Finding a crystal with a target ionisation energy among films with (100) faces

The question is which of 14 films with (100) faces has an ionisation energy of 6.0 eV, within 0.2 eV. The ionisation energy was calculated for one candidate at a time, with r2SCAN in the unnamed plane-wave code.

For each candidate, the band gap from earlier calculations is as follows.

| candidate | crystal structure | film | band gap (eV) |
|---|---|---|---|
| GaIn4Bi3As2(100) | I-4m2 | 9.2 Å | 0.203 |
| LiLaTiO4(100) | P4/nmm | 7.5 Å | 3.395 |
| SrO2(100) | Cmcm | 12.9 Å | 2.933 |
| V2O5(100) | Pmmn | 3.5 Å | 2.825 |
| SnO2(100) | rutile | 9.7 Å | 2.221 |
| Na3BiO4(100) | I-42m | 13.1 Å | 1.172 |
| ScPO4(100) | I-4 | 14.3 Å | 3.341 |
| CdSn4Se5(100) | I4/m | 9.3 Å | 0.723 |
| CuBiTeO(100) | P4/nmm | 8.0 Å | 0.274 |
| SiGeN2O(100) | P2_1 | 9.5 Å | 3.489 |
| Ga3As2P(100) | Imm2 | 5.9 Å | 0.566 |
| Al4GaSb5(100) | Imm2 | 8.7 Å | 1.000 |
| SiO2(100) | rutile | 12.7 Å | 5.617 |
| ZrO2(100) | P2_1/c | 10.1 Å | 4.011 |

Earlier results for films with (100) faces show that those with a larger band gap mostly also have a higher ionisation energy, and this is used to guide the choice of candidates.

1. The calculation for ZrO2(100), the first candidate, gives 7.6 eV.
2. Since the result is above the target, I chose a crystal with a smaller band gap, namely SnO2(100) (2.221 eV), which gave 8.4 eV.
3. This result for SnO2(100) runs against the expected trend, so the band gap cannot be relied on entirely. Since the result is above the target, I chose a crystal with a smaller band gap, namely GaIn4Bi3As2(100) (0.203 eV), which gave 4.2 eV.
4. A linear estimate from the last two points places the target near a band gap of 1.068 eV. The closest remaining candidate is Al4GaSb5(100), at 1.000 eV, which yielded 5.0 eV.
5. The value is too low. Moving to a larger band gap, the next candidate was Na3BiO4(100), with 1.172 eV, and it gave 6.1 eV.

The search ends with Na3BiO4(100), whose result of 6.1 eV meets the target.